The lattice parameter a of HfNbN2 (P-6m2) was to be brought to 3.004 Å, within 0.002 Å, by choice of the pressure. The runs used PBEsol in VASP. The set of settings was fixed in advance at 0, 5, 10 and 15 GPa, so runs could be made at these values only.

At 0 GPa, the first run gave 3.021 Å.

The next setting, 10 GPa, was chosen on the side indicated by the fact that pressure usually shortens the lattice parameters, as the value so far was too high. It gave 2.990 Å.

A linear estimate from the last two runs put the target at about 5.5 GPa. The run was made at 5 GPa, the nearest available, and gave 3.005 Å.

This was within the tolerance, and the search ended after three runs.